Question: at which strain along [100] under uniaxial stress does the volume per atom of HfSnS4 (Cmmm) reach 22.202 Å³, within 0.020 Å³? I answer it with PET-OMAD-S calculations in UPET. Runs are possible at -1.5, -0.75, 0, +0.75 and +1.5 % only, so I have to work with those points.

Starting point: +0.75 %, giving 22.553 Å³. The last result is too high, and stretching a crystal usually gives it more volume. I therefore chose 0 % as the next setting. Result: 22.421 Å³. The linear estimate from the last two runs is about −1.24 %. Nearest setting available: −1.5 %. Result: 22.189 Å³. This is close enough to 22.202 Å³, and the search ends.